Finding the biaxial strain in the (001) plane that gives Mn3Ga4Ni9 (P4/mmm) a wanted density

We want the density of Mn3Ga4Ni9 (P4/mmm) to come to 8.58 g/cm³, within 0.01 g/cm³, by changing the biaxial strain in the (001) plane. Calculations with PET-OMat-S in UPET show when it does. Keep in mind that runs can be done at -1.6, -0.8, 0, +0.8 and +1.6 % and nowhere in between.

The first run, at 0 %, gives 8.49 g/cm³. The value is too low. Since stretching a crystal usually lowers its density, the next setting to try is −0.8 %, which gives 8.53 g/cm³. From the last two runs, a linear estimate puts the target at about −1.80 %. At −1.6 %, the nearest available setting, the result is 8.58 g/cm³. This meets the target within the tolerance, and the search ends.